### Biaxial strain in the (0001) plane required for a target volume per atom in CdCl2 (R-3m)

The task is to find the biaxial strain in the (0001) plane at which the volume per atom of CdCl2 (R-3m) reaches 24.864 Å³, within 0.050 Å³. This is determined by calculations with PBE+D3(BJ) in VASP. Permitted settings for the runs: -1, 0, +1 and +2 %.

The first run, at 0 %, gives 25.012 Å³. The last value is too high. Because stretching a crystal usually gives it more volume, the search moves to -1 %. The result there is 24.749 Å³. The target of 24.864 Å³ falls between the results for -1 % and 0 %, which are neighbouring settings, but neither result is within the tolerance. No available setting meets the target. The nearest result is 24.749 Å³, from -1 %. A straight line between the two results gives 24.864 Å³ at about -0.6 %.